The biaxial strain in the (0001) plane is varied until the density of Ti4C3N (R-3m) lies within 0.010 g/cm³ of 5.132 g/cm³. The density is obtained with MACE-MPA-0 in MACE. Only the settings -2.25, -1.5, -0.75 and 0 % are available for calculation.

At 0 %, the first run yields 4.993 g/cm³. The last result was too low. The relevant physical fact is that stretching a crystal usually lowers its density. Accordingly, -1.5 % was chosen next. This run gave 5.098 g/cm³.

A straight line through the last two runs reaches the target at about -1.99 %. The nearest available setting is -2.25 %, which gives 5.152 g/cm³. Between -2.25 % and -1.5 % there is no further setting to try. The results for these two settings enclose the target of 5.132 g/cm³. Neither is close enough to it. The best available choice is -2.25 %, which gives 5.152 g/cm³. A linear estimate puts the target at about -1.97 %.